### Crystals of space group P-6m2 with a prescribed effective hole mass

Among 11 crystals of space group P-6m2, the one sought has an effective hole mass of 2.0 mₑ, allowing 0.1 mₑ. Its effective hole mass is obtained candidate by candidate with PBE in VASP.

Earlier calculations give the band gap of each candidate, as listed below.

```
candidate  band gap (eV)
Sc5AlN6             0.80
KCa4AsO3            1.27
Rb3BrCl2            4.23
Y2MgS4              1.84
La2ZrS2N2           0.39
Sc5GaN6             1.01
NaLiS2              1.17
GaInBi2O6           1.37
Mn2BiBr             0.35
Sc2ZrS2N2           0.61
LiInO2              0.45
```

The choice is guided by earlier results for crystals of space group P-6m2: those with a larger band gap mostly have a larger effective hole mass.

La2ZrS2N2 comes first. Its effective hole mass is 0.3 mₑ. Since the result falls short of the target, Y2MgS4 follows, its band gap being larger at 1.84 eV. The result is 1.9 mₑ. This crystal matches the target of 2.0 mₑ and is the one that was looked for. The search ends after two runs.